**Matching a target maximum zone-centre phonon frequency without LO shift within crystals of space group Imm2**

This report follows a search among 12 crystals of space group Imm2. The target is a maximum zone-centre phonon frequency without LO shift of 330.0 cm⁻¹ within 9.0 cm⁻¹, and we calculate each candidate with PBE in CP2K 2026.2.

For every candidate, the mean atomic mass is known in advance. The table lists it.

| candidate | mean atomic mass (u) |
|---|---|
| GaIn2AsN2 | 67 |
| Si2Ge2PbC | 70 |
| Al4GaAs5 | 55 |
| La2AlPtSn2 | 123 |
| TaNbC2 | 74 |
| La2AlPtGe2 | 108 |
| Ba2Si3 | 72 |
| SiSn | 73 |
| Si2Ge3Sn | 65 |
| Si5Ge | 36 |
| Ga2InSbP2 | 73 |
| La2AlPtPb2 | 152 |

For crystals of space group Imm2, earlier results show that the maximum zone-centre phonon frequency without LO shift mostly falls as the mean atomic mass rises, with a higher mean atomic mass giving a lower maximum zone-centre phonon frequency without LO shift. This steers the search.

For La2AlPtPb2, the first candidate, we get 296.3 cm⁻¹.

We are below the target and move to a lower mean atomic mass: La2AlPtSn2, at 123 u, yields 315.3 cm⁻¹.

The linear estimate through the last two points is a mean atomic mass of 101 u. The nearest candidate still open is La2AlPtGe2, with 108 u. The result is 333.6 cm⁻¹.

This crystal meets the criterion, and the search closes.